We look for the share of Te replaced by Se at which ZnCdTe2 (R3m) has a lattice parameter a of 4.0976 Å, within 0.0200 Å. The runs use LDA in the unnamed plane-wave code. The search is limited to 0, 25, 50, 75 and 100 %. Runs at other settings are not possible.

A first calculation at 75 % returns 4.1603 Å. Above target. With only one run the direction is unclear, so we test 100 %, which gives 4.0928 Å. That is close enough to 4.0976 Å. The search stops after two runs. An interpolation between runs puts exactly 4.0976 Å at about 98.2 %.